Locating the shear strain between [110] and [001] that yields a desired Fermi velocity for Ta (bcc)

Using SIESTA with AM05, we search for the shear strain between [110] and [001] that brings the Fermi velocity of Ta (bcc) to 6.188 ×10⁵ m/s within 0.005 ×10⁵ m/s. The accessible settings are restricted to 0, +1.12, +2.25 and +3.38 %.

Starting from 0 %, the calculation gives 6.207 ×10⁵ m/s.

The opening run at the edge of the range produced a value that is too high. With one side excluded, the search continues at +1.12 %, which yields 6.187 ×10⁵ m/s. This value falls inside the tolerance, which concludes the search.